We want to find the biaxial strain in its plane at which Bi3SbTe3S3 (single layer) has a band gap of 0.77 eV, within 0.01 eV. The runs are done with PBE+D3, using GPAW. For the structures themselves we relied on a previous relaxation with PBE. The calculations are limited to a fixed set of settings, namely -2, -1, 0, +1 and +2 %, and no values in between are available.

The first run, at 0 %, gives 0.85 eV. The value is above the target. With a single point the direction is not yet known, so a second run follows at -1 %. It gives 0.90 eV. A linear estimate from the last two runs puts the target at roughly +1.6 %. The nearest setting is +2 %, which gives 0.68 eV. From a linear estimate based on the last two runs, the target should lie near +0.8 %. The run at +1 %, as close as the settings allow, gives 0.77 eV. The result is close enough to the target of 0.77 eV, and no further runs are needed.